For TiSi (Cmmm), the biaxial strain in the (010) plane giving an in-plane stress of -2.2 GPa, within 0.2 GPa, was sought. The runs used PBEsol in GPAW 26.7.0. Runs were available for -1, -0.5, +0.5 and +1 %, and only for these.

Starting at +1 %, the calculation returned 2.1 GPa.

The value so far was too high. Because more stretching needs more tensile stress, the next run used +0.5 %, which gave 1.1 GPa.

A linear estimate from the last two runs put the target at about -1.15 %. The run was made at -1 %, the closest setting available, and gave -2.2 GPa.

Since this met the target within the tolerance, the search was complete after three runs.